### Finding the pressure that gives Ta3NbO10 (Pm) a chosen lattice parameter a

For Ta3NbO10 (Pm), we search for the pressure that brings the lattice parameter a to 3.898 Å, allowing a deviation of 0.007 Å. All runs use SevenNet-l3i5+D3(BJ) in SevenNet 0.13.0. Only the following settings are available for runs: 0, 5, 10, 15 and 20 GPa.

We begin at 0 GPa and obtain 3.917 Å. Because pressure usually shortens the lattice parameters, a result that is too high points toward 10 GPa. Running at 10 GPa, we obtain 3.858 Å. Drawing a straight line through the last two results, we expect the target near 3.2 GPa. We run at 5 GPa, the closest setting available, and obtain 3.882 Å. We are left with two neighbouring settings, 0 GPa and 5 GPa, whose results bracket the target of 3.898 Å without either falling within the tolerance. The closer result belongs to 5 GPa: 3.882 Å. A straight line through both results meets the target at about 2.7 GPa.